# The pressure at which PbSe (rock salt) has the wanted Young's modulus

Goal: find the pressure at which PbSe (rock salt) has a Young's modulus of 64.9 GPa (±0.7 GPa). All runs used PET-OMAD-S in UPET 0.3.1. Runs are only available at 0, 2, 4, 6 and 8 GPa.

At 0 GPa the result is 56.4 GPa. 2 GPa comes next, because the first run sat at the limit of the settings and fell short, leaving only one side. It gives 60.9 GPa. A linear estimate from the last two runs points to about 3.8 GPa, so I ran the nearest setting, 4 GPa: 65.0 GPa. That meets the target of 64.9 GPa within the tolerance, so no further runs are needed.